This entry searches 11 crystals of space group C2 for one whose mean nearest-neighbour distance is 2.5528 Å to within 0.0300 Å. Candidates are calculated one after another with PET-OMat-S, using UPET.

The candidates are listed below together with their known mean atomic mass.

```json
[
  {"candidate": "Si3Pb2C5", "mean atomic mass (u)": 55.9},
  {"candidate": "ZnSiSbAs", "mean atomic mass (u)": 72.5},
  {"candidate": "V2FeAuO7", "mean atomic mass (u)": 42.4},
  {"candidate": "Ta4AsP3", "mean atomic mass (u)": 111.5},
  {"candidate": "Au4N3Cl3", "mean atomic mass (u)": 93.6},
  {"candidate": "Si3SnO8", "mean atomic mass (u)": 27.6},
  {"candidate": "Cd2Ge2As3P", "mean atomic mass (u)": 78.2},
  {"candidate": "Al2Cu2SbPCl2", "mean atomic mass (u)": 50.6},
  {"candidate": "Mg2Hg2Ge3PbAs8", "mean atomic mass (u)": 92.1},
  {"candidate": "WSiGe2O8", "mean atomic mass (u)": 40.4},
  {"candidate": "ZnHg2Te3", "mean atomic mass (u)": 141.6}
]
```

Earlier results for crystals of space group C2 show that those with a higher mean atomic mass mostly have a larger mean nearest-neighbour distance, and this guides the choice of candidates.

Starting with ZnHg2Te3, the calculation gives 2.7100 Å.

Since the result lies above the target, the next candidate should have a lower mean atomic mass. The crystal Ta4AsP3, with 111.5 u, gives 2.5404 Å.

The search ends with Ta4AsP3, whose result of 2.5404 Å is within the tolerance. It took two runs.